This section finds, by rVV10 calculations in the unnamed code, the pressure at which the density of ScPbPBr2 (P-6m2) comes within 0.03 g/cm³ of 4.59 g/cm³. Calculations are available only at 0, 1.5, 3 and 4.5 GPa.

At 0 GPa, the calculation yields 4.09 g/cm³.

It is known that pressure raises the density. As the value so far is too low, the search continued with 3 GPa. The result was 4.58 g/cm³.

The deviation from the target 4.59 g/cm³ is within the tolerance, so the search stops here.